A Debye temperature of 186 K, within 3 K, is targeted for Cd4Te3Se (Amm2) by varying the share of Te replaced by S. All runs were made in GPAW 26.7.0 with r2SCAN. Runs can only be performed at the following settings: 0, 33.3, 66.7 and 100 %.

Starting at 66.7 %, the result is 191 K. This is too high, and from one run the direction to go is not known, so a second run is made at 100 %. It gives 209 K. The last step went the wrong way, so 33.3 %, on the other side, is tried next. It gives 178 K. No setting was found that meets the tolerance. The target of 186 K lies between the results for the neighbouring settings 33.3 % and 66.7 %, but neither result falls within tolerance. The closest is 66.7 %, with 191 K. A straight line between the two results reaches the target at about 54 %.